## Finding the pressure that gives Na2SeO (P-6m2) a chosen band gap

At what pressure does the band gap of Na2SeO (P-6m2) reach 0.263 eV, to within 0.010 eV? We answer this with calculations using PBE in GPAW. The choice is restricted to 0, 2.5, 5 and 10 GPa, since these are the only settings at which a run can be made.

The search opens with a run at 0 GPa, which gives 0.352 eV.

An extreme setting was used first, and it produced a value above what we want. The search can only go one way from there. The next run, with 2.5 GPa, gives 0.328 eV.

Drawing a straight line through the last two results, we expect the target at roughly 9.3 GPa. We run at 10 GPa, the closest available setting, and obtain 0.217 eV.

The last two points, joined by a straight line, reach the target at about 6.9 GPa. At 5 GPa, the nearest setting, the result is 0.288 eV.

The search ends without a match. Of the two neighbouring settings 5 GPa and 10 GPa, whose results enclose 0.263 eV, 5 GPa comes closest with 0.288 eV, though still outside the tolerance. If we draw a straight line between the two results, it meets the target at about 6.8 GPa.